Which of 15 crystals of space group R3m has a volume per atom of 26.058 Å³, within 0.400 Å³? The volume per atom is calculated with PBE+D3(BJ) in VASP for one candidate at a time. For all candidates, the mean atomic mass is known beforehand. It is listed below.

```
candidate	mean atomic mass (u)
MoAsI	99
Zn2TeSe	84
BiPTe2S	105
MgMnPCl	36
YInSe2S	79
NbTeSe	100
Bi2Sb2Te3Se3	128
NiIBr	88
H6CNF	6
In2BrN	81
ScSbSe3	81
SnPbAsP	108
GaS	51
Mg2PBr	40
ZnS	49
```

Since earlier results for crystals of space group R3m mostly pair a higher mean atomic mass with a larger volume per atom, the candidates are chosen accordingly.

The search starts with H6CNF, which gives 8.286 Å³.

Since the value is too low, SnPbAsP is chosen next for its higher mean atomic mass of 108 u. It yields 32.352 Å³.

To bring the value down, a crystal with a lower mean atomic mass is needed. In2BrN, with 81 u, gives 23.755 Å³.

A straight line through the last two results puts the target at a mean atomic mass of about 88 u. Among the crystals left, NiIBr comes nearest, with 88 u, and it gives 25.169 Å³.

The result is too low. The next candidate therefore has a higher mean atomic mass: MoAsI, at 99 u, which gives 21.246 Å³.

The value for MoAsI departs from the target, which the rule of thumb did not predict. The mean atomic mass is thus not all that counts, and the search proceeds. To raise the value, a crystal with a higher mean atomic mass is needed. BiPTe2S, with 105 u, gives 26.032 Å³.

With this result the search is complete after six runs, and this crystal is the one sought.